**Locating the strain along [010] under uniaxial stress that gives Hf3Nb4C3N4 (Cm) a chosen transverse strain**

Calculations with PBEsol, run in VASP, are used to find the strain along [010] under uniaxial stress at which Hf3Nb4C3N4 (Cm) has a transverse strain of −0.238 % to within 0.020 %. No settings other than -1, -0.5, +0.5 and +1 % are available for calculation.

At −1 %, the first result is 0.260 %. +0.5 % is chosen next because the value is too high and a crystal that is stretched in one direction usually shrinks across it. It gives −0.115 %. From the last two runs, a linear estimate places the target at roughly +0.99 %. The run at +1 %, the nearest setting, yields −0.239 %. This is within the tolerance, so the search ends.